Which of the crystals of space group R3m has the required elastic constant C44?

Among 8 crystals of space group R3m, which one has an elastic constant C44 equal to 40 GPa, to within 1 GPa? We answer this by calculating the elastic constant C44 of candidates in turn, using SevenNet-l3i5 in SevenNet. Earlier calculations have provided the formation energy for every candidate. These are collected in the following table.

```
candidate   formation energy (eV/atom)
ZnSiN2                          −0.523
Ge2SnPb                          0.110
Ga5SbAs3P                       −0.297
MnCdTe2                         −0.293
Zn3Ga2O6                        −1.595
Ge4SeS7                         −0.171
Al5SbAs3P                       −0.436
CaZrPd2Sn2                      −0.768
```

Among crystals of space group R3m, a higher formation energy has mostly gone with a lower elastic constant C44 in earlier results, and this guides which candidate to try.

The first candidate is ZnSiN2, whose elastic constant C44 comes out at 69 GPa.

Since the value is too high, we choose Ge2SnPb, with a higher formation energy of 0.110 eV/atom, and obtain 10 GPa.

The straight line through the last pair of results reaches the target at a formation energy of about −0.212 eV/atom. We therefore take Ge4SeS7, whose formation energy is −0.171 eV/atom, and find 21 GPa.

Too low, so a lower formation energy is wanted. We take Al5SbAs3P (−0.436 eV/atom), which yields 27 GPa.

Taking the results so far together with the rule that has guided the search, the crystal we are looking for should have a formation energy between −0.523 eV/atom and −0.436 eV/atom. None of the candidates not yet tried falls within that range, so the search ends here. The closest result was that of Al5SbAs3P, at 27 GPa.